The question is which pressure gives HfSe2 (CdI2 type) a lattice parameter a of 3.70 Å, to within 0.01 Å. I answered it with r2SCAN+rVV10 calculations in the unnamed plane-wave code. Runs are only available at 0, 1, 2, 3 and 4 GPa.

The first run, at 0 GPa, gives 3.75 Å. Since pressure usually shortens the lattice parameters and the value so far is too high, 2 GPa is the next setting to try. It gives 3.72 Å. Drawing a straight line through the last two results gives about 3.3 GPa. At 3 GPa, the closest setting, the result is 3.70 Å. That is within the tolerance, so the search stops here.